### A crystal with a chosen minimum direct gap among crystals that contain fluorine

I ask which of 13 crystals that contain fluorine has a minimum direct gap of 10.5 eV, within 0.3 eV, and calculate the minimum direct gap for one candidate at a time with HSE06@PBE in GPAW. The structures used here had been relaxed beforehand with PBEsol, not with the method of the calculations themselves. The mean atomic mass of each candidate is already known and is listed below.

| candidate | structure | mean atomic mass (u) |
|---|---|---|
| Mg3CdF8 | Cmmm | 28.11 |
| Ag2SiF6 | Fm-3m | 39.76 |
| SnF2 | P2_12_12_1 | 52.24 |
| AgHF2 | R-3m | 36.72 |
| Li2ZrF6 | P-31m | 24.34 |
| BaCaF4 | R-3m | 42.23 |
| SnF2 | rutile | 52.24 |
| AlPbS2F | P4/mmm | 63.46 |
| ZnPdF6 | R-3 | 35.72 |
| LiHF2 | R-3m | 11.49 |
| AgBiF4 | Cmmm | 65.47 |
| LaSF | P4/nmm | 63.32 |
| Mg2NF | I4_1/amd | 20.40 |

Among crystals that contain fluorine, a higher mean atomic mass has mostly gone with a smaller minimum direct gap in earlier results. I let this guide which candidate to try.

The first candidate is LaSF, and its minimum direct gap comes out as 2.5 eV. Since the result lies below the target, I choose a candidate with a lower mean atomic mass. It is Mg2NF (20.40 u), and the result is 3.6 eV. That is too low, so I turn to a crystal with a lower mean atomic mass: LiHF2, whose mean atomic mass is 11.49 u. It gives 10.6 eV. This crystal meets the target of 10.5 eV, so the search ends here.